Matching a set mean nearest-neighbour distance within crystals of space group R3m that contain sulfur

We look among 12 crystals of space group R3m that contain sulfur for one whose mean nearest-neighbour distance is 2.35 Å, to within 0.01 Å. Each candidate is calculated separately with PBEsol in VASP 6.6.1.

The mean atomic mass of every candidate is already known:

\begin{tabular}{lr}
\hline
candidate & mean atomic mass (u) \\
\hline
CsS3I & 71.20 \\
Pt4TeS7 & 94.36 \\
MnZnSeS & 57.84 \\
Mg4Cd4Se3S5 & 59.00 \\
Ge4SnTe4S & 95.17 \\
KS3I & 52.44 \\
Li3NbTe3S & 66.07 \\
MgZn3CdS5 & 49.32 \\
InAgSeS & 83.43 \\
ZnGaPS & 49.53 \\
Zn2Cd5S7 & 65.52 \\
BaHfS2 & 94.99 \\
\hline
\end{tabular}

Earlier results for crystals of space group R3m that contain sulfur show that those with a higher mean atomic mass mostly have a larger mean nearest-neighbour distance. That guides the choice here. Starting with Li3NbTe3S, we get a mean nearest-neighbour distance of 2.45 Å. Above target. Next is KS3I, with a lower mean atomic mass of 52.44 u. Result: 2.55 Å. The rule of thumb fails for KS3I: its result moves away from the target. The mean atomic mass is not the whole story, and we keep going. Since that is too high, we pick a crystal with a lower mean atomic mass, namely MgZn3CdS5 at 49.32 u. It gives 2.35 Å. That fits, so the search stops with this crystal after three runs.